# Finding the biaxial strain in the (0001) plane at which ScInN2 (R-3m) reaches a wanted density

For ScInN2 (R-3m), we ask which biaxial strain in the (0001) plane gives a density of 6.640 g/cm³, with a tolerance of 0.010 g/cm³, and answer it with PBEsol runs in VASP. Runs can be performed at -1.6, -0.8, 0, +0.8 and +1.6 %, but not at any intermediate setting.

The first calculation, at 0 %, yields 6.561 g/cm³. The value we have is too low, and stretching a crystal usually lowers its density. This places the next run at -0.8 %, which returns 6.637 g/cm³. This is within the tolerance, so the search ends here after two runs.